Finding the shear strain between [110] and [001] that gives GeSn (zinc blende) a target mean nearest-neighbour distance

We search for the shear strain between [110] and [001] that sets the mean nearest-neighbour distance of GeSn (zinc blende) to 2.6411 Å within 0.0005 Å. Each run uses MACE-MPA-0 in MACE. Calculations are available only at 0, +0.75, +1.5 and +2.25 %.

The first run, at 0 %, gives 2.6447 Å.

At the edge of the available range, the first setting gives a value above the target. The search is thus restricted to one side. Setting +1.5 % is tried next and yields 2.6379 Å.

The last two runs define a straight line. This line meets the target at about +0.79 %. We use +0.75 %, the nearest available setting, and obtain 2.6413 Å.

With this result inside the tolerance, the search stops.